Which of 14 crystals that contain sulfur has a band gap of 0.595 eV, within 0.050 eV? We calculate the band gap for one candidate at a time, with PBE+D3 in CP2K. The structures used here come from an earlier relaxation with PBE+D3(BJ), a different method.

For guidance we use the mean atomic mass, which is known for all candidates:

```
candidate    structure  mean atomic mass (u)
Sn3Se5S           P3m1                  87.0
Ga4Te3S3            Cm                  75.8
Ga2SeS              Cm                  62.6
GaInS2           P-3m1                  62.2
In2SeS             R3m                  85.2
Na2SO4            Fddd                  20.3
As2S3           P2_1/c                  49.2
Ga2In4Se3S3         Cm                  77.7
Au2SO4            Fddd                  70.0
Sn4Se5S3            Cm                  80.5
Ag2SO4            Fddd                  44.5
SnS2            P6_3mc                  60.9
Bi2Sb2Te5S          Pm                 133.2
GaIn2Se2S           Cm                  81.6
```

Among crystals that contain sulfur, a higher mean atomic mass mostly goes with a smaller band gap, according to earlier results. This helps us choose.

The first candidate is Sn3Se5S, with a band gap of 0.416 eV.

Since the value is too low, the next candidate has a lower mean atomic mass: GaIn2Se2S with 81.6 u, giving 0.591 eV.

That matches 0.595 eV closely enough, and we have found our crystal.